The aim was a strain normal to the plane of 0.55 % for Zr3HfO8 (I-42m), with a tolerance of 0.10 %, reached by varying the biaxial strain in the (110) plane. All runs were done in the unnamed code at the PBEsol level. Runs were available for -1.5, -0.75, +0.75 and +1.5 %, and only for these.

A first run was made at +0.75 %. It gave -0.59 %. It is known that a crystal that is stretched in a plane usually gets thinner across it. With the value too low, -1.5 % was chosen next and gave 1.21 %. Taking a straight line through the previous two runs, the target lay at about -0.67 %. -0.75 % was the nearest setting available and gave 0.60 %. Since this met the target within the tolerance, the search was complete after three runs.